We want the pressure at which ZnO (rock salt) has a bulk modulus of 207.91 GPa, give or take 3.00 GPa, and find it with PBEsol in Quantum ESPRESSO. We can run calculations at 0, 3, 6 and 12 GPa and at no other settings.

We start at 6 GPa, which gives 215.87 GPa. Too high, then, and with one run there is no telling which direction helps. A run at 12 GPa follows and yields 241.86 GPa. On a straight line through the two most recent points, the target would be met at about 4.2 GPa. The closest available setting, 3 GPa, gives 202.50 GPa. Since 3 GPa and 6 GPa are next to each other among the settings and the target of 207.91 GPa lies between their results, there is nothing further to try. Neither is within the tolerance. The nearer result is 202.50 GPa, for 3 GPa, and a straight line between the two reaches the target at about 4.2 GPa.

Here is the full list of runs from this section, in the order they were run.

| pressure (GPa) | bulk modulus (GPa) |
|---|---|
| 6 | 215.87 |
| 12 | 241.86 |
| 3 | 202.50 |